**Films with (001) faces: identification of a crystal with a target ionisation energy**

To identify a crystal with an ionisation energy of 6.791 eV (tolerance 0.100 eV) among 12 films with (001) faces, candidates were calculated sequentially with r2SCAN in VASP 6.6.1. The input structures were relaxed with PBEsol prior to this work. Values of band gap for each candidate, from earlier calculations, are listed below.

```
candidate       crystal structure                     film  band gap (eV)
TiO2(001)                P4_2/mnm                    7.4 Å           1.93
Rb2CaH3Br(001)                  –  15 Å, Br at the surface           4.09
SnPb2S3(001)                 Immm                   12.4 Å           0.79
Li3AgHN(001)                    –  10 Å, Ag at the surface           1.42
Mg6SiGe2(001)                Immm                   20.2 Å           0.51
Si3Ge2(001)                  C2/m         10.6 Å, H-capped           1.48
AgCl(001)               rock salt                    5.4 Å           1.86
SnTe(001)               rock salt                   18.9 Å           0.42
NbGaO4(001)                  C2/m                   12.6 Å           3.76
Sc2GaN3(001)               I4/mmm                   19.7 Å           0.65
NbInO4(001)                  P2/c                    7.7 Å           3.12
LiGaO2(001)              I4_1/amd                    4.3 Å           1.50
```

For films with (001) faces, earlier results indicate that a larger band gap mostly goes with a higher ionisation energy. The next candidate is chosen on this basis.

The search starts with Li3AgHN(001), which gives 4.774 eV. Below target. Next is NbGaO4(001), with a larger band gap (3.76 eV). Result: 7.205 eV. The linear estimate is a band gap of about 3.36 eV. Among the candidates not yet calculated, NbInO4(001) is closest with 3.12 eV. It gives 6.830 eV. The crystal therefore matches the target, and no further candidates are needed.